Finding a crystal with a set gap between filled and empty levels among point defects in crystals that contain iodine

We searched 15 point defects in crystals that contain iodine for one with a gap between filled and empty levels of 0.412 eV (within 0.020 eV). Candidates were calculated one after another with PBEsol in Quantum ESPRESSO.

The table below lists the distance to the site's neighbours of each candidate, taken from earlier calculations.

| candidate | crystal structure | defect | mean distance to neighbours (Å) |
|---|---|---|---|
| ZnCdAsI | R3m | Cu-doped, cell of 28 atoms | 2.31 |
| CsI3 | Pnma | S-doped, cell of 32 atoms | 2.63 |
| BaI2 | P-62m | 8.33% Te | 3.93 |
| Na3LiI4 | P-43m | Cd-doped, cell of 32 atoms | 3.10 |
| PbI2 | – | Tl-doped, sheet, cell of 36 atoms | 3.20 |
| RbI | CsCl type | Ba-doped, cell of 32 atoms | 3.64 |
| Cs4IClF2 | P4/m | Te-doped, cell of 32 atoms | 3.77 |
| CsGeI2Br | Pmm2 | 25% Se | 2.58 |
| KI | CsCl type | Br-doped, cell of 32 atoms | 3.58 |
| LiIO3 | P6_3 | Pb-doped, cell of 30 atoms | 2.45 |
| Cs2IF | P4/mbm | S-doped, cell of 32 atoms | 3.98 |
| AgI | I4/mmm | Te-doped, −0.8% biaxial strain in the (001) plane, cell of 32 atoms | 2.87 |
| RbPb2I5 | I4/mcm | 10% Se | 3.08 |
| BaIF | P4/nmm | 12.5% O | 2.62 |
| Cs2Mg2I3Br3 | Pm | 16.7% Te | 2.87 |

We used a trend from earlier results for point defects in crystals that contain iodine: those with a larger distance to the site's neighbours mostly have a larger gap between filled and empty levels.

A first calculation for Te-doped Cs4IClF2 gave 0.353 eV.

Since the result was too low, we chose BaI2 with 8.33% Te, with a larger distance to the site's neighbours (3.93 Å). Its result was 0.407 eV.

So this was the crystal in question, found after two runs.